Finding a suitable substitution energy among tin-doped crystals that contain phosphorus

This page records a search among 12 tin-doped crystals that contain phosphorus for a substitution energy of 0.72 eV (tolerance 0.06 eV). Each candidate was calculated individually with PBEsol as implemented in VASP.

Earlier calculations provide the change in volume per atom for every candidate, as given in the following table.

```
candidate   crystal structure                      defect  change in volume (%)
Ga2InAsP2                Imm2  Sn-doped, cell of 30 atoms                   1.5
In5BP2N4                 P3m1  Sn-doped, cell of 36 atoms                   0.6
Ga2SbP                   P3m1  Sn-doped, cell of 36 atoms                  −0.3
ZnGeP2                  I-42d  Sn-doped, cell of 32 atoms                   2.2
Ga3As2P                  P3m1  Sn-doped, cell of 24 atoms                   3.0
Na4HgP2                  R-3m  Sn-doped, cell of 28 atoms                   3.4
B6AsP2N3                   Cm  Sn-doped, cell of 24 atoms                   4.2
AlGaPN                   P3m1  Sn-doped, cell of 36 atoms                   1.9
Ga5InAs3P3                 Pm  Sn-doped, cell of 24 atoms                   3.1
Be2SiGeP4                 I-4  Sn-doped, cell of 32 atoms                   2.2
Al4SbP3                 P-43m  Sn-doped, cell of 32 atoms                   0.1
BaCu2AsP                 I4mm  Sn-doped, cell of 25 atoms                   1.4
```

Earlier results for tin-doped crystals that contain phosphorus show that those with a larger change in volume per atom mostly have a higher substitution energy. This tendency guides the choice of the next candidate. A first calculation on Sn-doped ZnGeP2 yields 1.54 eV. The value lies above the target. Sn-doped BaCu2AsP, whose change in volume per atom is smaller at 1.4 %, is therefore calculated next and gives 0.60 eV. Linear estimate from the last two results: a change in volume per atom of about 1.5 %. The closest remaining candidate is Sn-doped Ga2InAsP2, at 1.5 %. It gives 1.51 eV. No untried candidate has a change in volume per atom in the range from 1.4 % to 1.5 %, which is where the results so far and the guiding rule place the wanted crystal. The search therefore stops here. The nearest value obtained was 0.60 eV, for Sn-doped BaCu2AsP.